# Screening crystals of three elements for a target effective hole mass

Among 13 crystals of three elements, I am looking for one with an effective hole mass of 0.637 mₑ, within 0.090 mₑ. I calculate the effective hole mass one candidate at a time with LDA in GPAW 26.7.0. The crystal structures used here had already been relaxed with r2SCAN+D3(BJ) before I ran these calculations. Before choosing, I collected the minimum direct gap of each candidate from earlier calculations, as shown in the following table.

| candidate | minimum direct gap (eV) |
|---|---|
| In3Se2S (Cm) | 0.36 |
| SbSBr (Pnma) | 1.67 |
| ZrSeS (C2/m) | 0.61 |
| AlIn7Te8 (Cm) | 0.31 |
| CaPbF4 (P4/nmm) | 4.09 |
| Sn3Se5S (P31m) | 0.90 |
| HfSn2S6 (C2/m) | 0.76 |
| Hf3SeS5 (R3) | 1.31 |
| PtSnS4 (C2/m) | 1.22 |
| GaInS2 (P6_3mc) | 0.83 |
| Be4I5Br3 (P1) | 4.60 |
| GaInSe2 (P-3m1) | 0.30 |
| ZnSn7O8 (Pmm2) | 1.37 |

Earlier results for crystals of three elements show that those with a larger minimum direct gap mostly have a larger effective hole mass, and I used this to guide my choice. First I calculated In3Se2S, and the effective hole mass is 0.146 mₑ. The value is below the target. I therefore chose PtSnS4, with its larger minimum direct gap of 1.22 eV, and got 0.506 mₑ. From a linear estimate over the last two runs, the minimum direct gap should be about 1.53 eV. The closest remaining candidate is SbSBr at 1.67 eV, which gives 0.766 mₑ. A straight line through the last two results puts the target at a minimum direct gap of about 1.45 eV. Of the remaining candidates, ZnSn7O8 comes nearest (1.37 eV), and it gives 1.716 mₑ. The result for ZnSn7O8 moved away from the target, against the rule of thumb, so the minimum direct gap is not all that counts. I continue the search. Since the result is too high, I moved to Hf3SeS5, whose minimum direct gap is smaller at 1.31 eV. The result is 0.718 mₑ. This crystal is the one that matches the target of 0.637 mₑ, so the search is complete.